Finding a target band gap among crystals that contain scandium

Question: which of 13 crystals that contain scandium reaches a band gap of 0.87 eV, within 0.09 eV? Candidates are taken one by one and calculated with PBE in Quantum ESPRESSO. For every candidate the mean atomic mass is known in advance. It is given in the table below.

```json
[
  {"candidate": "YSc3In3N7", "structure": "I4mm", "mean atomic mass (u)": 47.59},
  {"candidate": "ScAlGaN3", "structure": "I4mm", "mean atomic mass (u)": 30.61},
  {"candidate": "ScTaPd2Pb2", "structure": "R3m", "mean atomic mass (u)": 142.19},
  {"candidate": "ScTi2CuO6", "structure": "I-42m", "mean atomic mass (u)": 30.02},
  {"candidate": "Sc2GaInO6", "structure": "P-6m2", "mean atomic mass (u)": 37.04},
  {"candidate": "ScAuGe", "structure": "P6_3mc", "mean atomic mass (u)": 104.85},
  {"candidate": "LaScN2", "structure": "P4/mmm", "mean atomic mass (u)": 52.97},
  {"candidate": "YSc2GaN4", "structure": "P4/mmm", "mean atomic mass (u)": 38.07},
  {"candidate": "Sc3InN", "structure": "Pm-3m", "mean atomic mass (u)": 52.74},
  {"candidate": "ScGe2Bi3Te4Se4", "structure": "Pmm2", "mean atomic mass (u)": 117.39},
  {"candidate": "ScBi", "structure": "rock salt", "mean atomic mass (u)": 126.97},
  {"candidate": "ScAlInN3", "structure": "C2/m", "mean atomic mass (u)": 38.13},
  {"candidate": "Sc3AlInN5", "structure": "R3m", "mean atomic mass (u)": 34.67}
]
```

Earlier results for crystals that contain scandium show that those with a higher mean atomic mass mostly have a smaller band gap. This guides the choice of the next candidate. The first candidate is ScAuGe, with a band gap of 0.00 eV. The value falls short, so the next choice is LaScN2, with a lower mean atomic mass of 52.97 u. It comes out at 0.00 eV. That is below the target, so the next candidate has a lower mean atomic mass: ScAlGaN3, at 30.61 u. It gives 0.86 eV. The result is within the tolerance. This is the crystal we were searching for.